Finding the thickness of a film with (001) faces at which BeO (P4_2/mnm) has a given minimum direct gap

Exercise: at which thickness of a film with (001) faces does the minimum direct gap of BeO (P4_2/mnm) reach 5.65 eV, within 0.01 eV? We answer this with calculations using TPSS in VASP. Structure relaxation was done earlier, with r2SCAN. Calculations are available only at 5.4, 8.1, 10.8 and 13.4 Å.

Start with 5.4 Å. The calculation returns 5.58 eV.

The first run used a setting at one end of the range, and its value is too low. Only settings on one side remain. The next run uses 8.1 Å. It gives 5.65 eV. That is within the tolerance, and no further run is needed.